We look for the biaxial strain in the (0001) plane that brings the band gap of WMoSe4 (P-3m1) to 1.37 eV, allowing a deviation of 0.01 eV. The runs are HSE06@PBE calculations carried out in GPAW 26.7.0. All structures had been relaxed with rev-vdW-DF2 before the properties were calculated with a different method. Calculations are available only at -1.5, 0, +1.5 and +3 %, so the answer has to be chosen from among these settings.

The search opens with a run at 0 %, which gives 1.30 eV.

The value is below the target, but one run alone does not show the direction, so we try +3 % next and obtain 1.12 eV.

Drawing a straight line through the last two results, we expect the target near −1.2 %. We therefore run at −1.5 %, the closest available setting, and obtain 1.36 eV.

With 1.36 eV at −1.5 %, the target of 1.37 eV is met, and the search ends after three runs.